**Finding the strain along [111] under uniaxial stress at which CaIn (CsCl type) reaches a set transverse strain**

Aim: find the strain along [111] under uniaxial stress at which the transverse strain of CaIn (CsCl type) reaches −0.29 %, within 0.03 %. Calculations with PW91 in SIESTA answer this. Runs are possible only at -2, -1, +1 and +2 %.

The search starts at −1 %. The result is 0.13 %. The value so far is too high. Since a crystal that is stretched in one direction usually shrinks across it, the next setting is +2 %. It gives −0.28 %. The target −0.29 % is met within the tolerance. The search ends here.